This search concerned the biaxial strain in its plane needed for WMoS4 (single layer) to reach a minimum optical phonon frequency of 133.79 cm⁻¹, within 0.40 cm⁻¹. The minimum optical phonon frequency was calculated with PET-OMat-S, using UPET. Runs were possible at 0, +1, +2 and +4 % and at no intermediate or further settings.

Starting at 0 %, the first result was 142.24 cm⁻¹. At the outermost setting the value was too high. This left the settings on one side only, and of these +2 % was taken next. It gave 138.25 cm⁻¹. Drawing a straight line through the last two results placed the target near +4.2 %. The closest setting available was +4 %, and it gave 133.60 cm⁻¹. This was within the tolerance, and the search ended there.